Calculations with PBEsol in VASP were used to determine the biaxial strain in the (001) plane for which SrSnO3 (Imma) reaches a mean nearest-neighbour distance of 2.129 Å, within 0.003 Å. The available runs are restricted to -4.5, -3, -1.5 and 0 %, and intermediate settings were not computed.

The first run, at 0 %, gives 2.147 Å. Given that stretching a crystal usually moves its atoms apart, a value that is too high points toward −3 %, and the run there gave 2.122 Å. A linear estimate from the last two runs points to about −2.2 %. We used −1.5 %, as near to this as possible, and found 2.135 Å. None of the available settings gives a result within the tolerance of the target. The target, 2.129 Å, sits between the results at the adjacent settings −3 % and −1.5 %. The closer one is −1.5 %, at 2.135 Å, and linear interpolation places the target at roughly −2.2 %.